**Tuning the volume per atom of CrMoN2 (P3m1) by strain along [1-100] under uniaxial stress**

This section asks which strain along [1-100] under uniaxial stress gives CrMoN2 (P3m1) a volume per atom of 9.09 Å³, within 0.01 Å³, and answers it with TPSS calculations in VASP 6.6.1. Calculations can be done at -3, -2, -1 and 0 % and at no other setting.

The first run, at 0 %, gives 9.19 Å³. It is known that stretching a crystal usually gives it more volume. With the current value too high, the search continues at −1 %, which yields 9.14 Å³. By a linear estimate from the last two runs, the target lies at about −2.0 %. The next run is at −2 %, the nearest available setting, and gives 9.09 Å³. This agrees with 9.09 Å³ to within the tolerance, and the search is complete.